The exercise asked which of 12 crystals that contain cobalt had a mean nearest-neighbour distance of 2.095 Å, within 0.006 Å. The mean nearest-neighbour distance was calculated with PBE in VASP, one candidate at a time. Before any runs were made, the mean atomic mass of every candidate was available, and the table listed it.

| candidate | structure | mean atomic mass (u) |
|---|---|---|
| CoSbS | P2_13 | 70.9 |
| LiCo6B4 | P-6m2 | 36.7 |
| CoNi2Cu4Ir | Pm | 77.8 |
| TiTaCo6 | P4/mmm | 72.8 |
| Nb2CoCu | P4/mmm | 77.1 |
| Co2NiRh | R-3m | 69.9 |
| Al3CoPtRu | P4mm | 72.7 |
| Al3FeCo4 | Im-3m | 46.6 |
| AlCoMo6 | Pm-3 | 82.7 |
| CoSi | CsCl type | 43.5 |
| FeCo2Ni | Pmm2 | 58.1 |
| CoRu | P2/m | 80.0 |

Among crystals that contain cobalt, earlier results showed that the mean nearest-neighbour distance was mostly larger where the mean atomic mass was higher. The search followed this trend.

The first candidate was CoRu, whose mean nearest-neighbour distance came out as 2.538 Å. Being too high, the result led to the choice of LiCo6B4, a crystal with a lower mean atomic mass of 36.7 u, which yielded 2.094 Å. The value was close enough to 2.095 Å, and the search stopped with this crystal.